Aim: among 16 crystals of three elements, find one with a formation energy of -1.7485 eV/atom, within 0.0800 eV/atom. Candidates are calculated one by one with MACE-MPA-0 in MACE 0.3.16. Earlier calculations give the mean nearest-neighbour distance of each candidate:

| candidate | structure | mean nearest-neighbour distance (Å) |
|---|---|---|
| ScIn3O6 | Pc | 2.137 |
| Pt6Si2Ge | P-62m | 2.445 |
| CaCO3 | Ama2 | 1.508 |
| Al3Rh2Ir | P-3m1 | 2.597 |
| Ca2SiO4 | P6_3mc | 1.785 |
| NbBiO4 | P-4m2 | 2.169 |
| KLaSb | Imm2 | 3.339 |
| TbZn2Ga | Heusler | 2.877 |
| MgZn3O4 | Pmmm | 2.147 |
| ZrHfN2 | Fdd2 | 2.263 |
| Cd5TeSe4 | I-4m2 | 2.722 |
| HfGeO3 | cubic perovskite | 2.222 |
| KCrS2 | R-3m | 2.619 |
| Ti4AlN5 | C2/m | 2.059 |
| GaAgSe2 | I-42d | 2.516 |
| CuPd2Sn | Pmmm | 2.773 |

Earlier results for crystals of three elements show that a larger mean nearest-neighbour distance mostly goes with a higher formation energy, which guides the choice.

Starting with GaAgSe2, the calculated formation energy is -0.4706 eV/atom. This is too high. The next candidate should have a smaller mean nearest-neighbour distance. Ca2SiO4, at 1.785 Å, gives -3.0006 eV/atom. Linear estimate: a mean nearest-neighbour distance of about 2.147 Å. Nearest remaining candidate MgZn3O4 (2.147 Å), result -1.7853 eV/atom. This crystal is the one the search was looking for.